This search varies the biaxial strain in the (0001) plane for Ge7Sn (R3m). The target is a density of 5.25 g/cm³, give or take 0.01 g/cm³. The calculations use GFN1-xTB in tblite 0.8.0. We can run at -1.5, 0, +1.5 and +3 %. No other settings are possible.

The first run, at 0 %, gives 5.15 g/cm³.

The value so far is too low. We know that stretching a crystal usually lowers its density. This points to -1.5 % as the next setting. It gives 5.25 g/cm³. The result lies within the tolerance. No further runs are needed.